Searching crystals of space group C2/m that contain selenium for a target volume per atom

Among 12 crystals of space group C2/m that contain selenium, we look for one with a volume per atom of 18.578 Å³, to within 0.400 Å³. Candidates are calculated one after another with PBEsol in VASP. The table below lists the mean atomic mass of every candidate, known beforehand.

```
candidate     mean atomic mass (u)
Ti3Se4                          66
Pb7Bi4Se13                     138
MnCr2Se4                        68
Sn5TeSe4                       104
NbPt2Te2Se4                    117
Cd3SnTe2Se2                    109
MnSbSe2I                        92
Zn6Se5S                         68
Ge3Bi2Te3Se3                   114
BiSbTe2Se2                     124
Zn6SeS5                         53
AlGaHgSe2                       91
```

Guide for the search: in earlier results for crystals of space group C2/m that contain selenium, a higher mean atomic mass mostly came with a larger volume per atom.

We start with Pb7Bi4Se13 and obtain 28.549 Å³. The result is too high. With a lower mean atomic mass of 91 u, AlGaHgSe2 is next and gives 26.519 Å³. Above the target: the next choice is Zn6SeS5, with a lower mean atomic mass of 53 u, giving 16.246 Å³. Joining the last two results by a straight line gives a mean atomic mass of about 62 u. Among those left, Ti3Se4, at 66 u, is nearest. Its result is 18.750 Å³. This crystal is the one sought, and the search ends.